Our question: at what pressure does the change in volume per atom of Sn (diamond) reach −1.43 %, within 0.20 %? We answer it with PET-OMat-S calculations in UPET. Our choice is limited to 0.5, 1, 1.5 and 2 GPa. Any other setting is outside what we can compute.

We begin with a run at 1.5 GPa. It returns −3.76 %.

That is too low. One run does not tell us which way to go. So we make a second run, at 2 GPa. It gives −4.94 %.

Draw a straight line through the last two runs. It reaches the target at about 0.51 GPa. The nearest available setting is 0.5 GPa. It gives −1.35 %.

This is close enough to the target of −1.43 %. We stop here.